We look for a crystal with a density of 4.8 g/cm³, allowing 0.1 g/cm³, among 10 crystals of space group P31m that contain tellurium. One candidate at a time is calculated with PBEsol in the unnamed code. The table below lists each candidate with its mean atomic mass, which is known in advance.

```
candidate    mean atomic mass (u)
Pb6Te3SeS2                 147.42
Cd6Te3SeS2                 100.03
Be5CdTe6                    76.92
ZnCd5Te6                   116.09
LiAl3Ag2Te6                 89.10
Cd6Te3Se2S                 103.94
Zn6Te3Se2S                  80.42
Mg3ZnCd2Te6                 94.06
Zn5CdTe6                   100.41
MgZn5Te3S3                  69.18
```

To choose among the candidates, we use what earlier results for crystals of space group P31m that contain tellurium show: a higher mean atomic mass mostly comes with a higher density. The first calculation, for Cd6Te3SeS2, gives a density of 5.6 g/cm³. Because this is too high, we try MgZn5Te3S3, which has a lower mean atomic mass (69.18 u), and obtain 4.8 g/cm³. That is within the tolerance of the target, and this crystal is the one we wanted.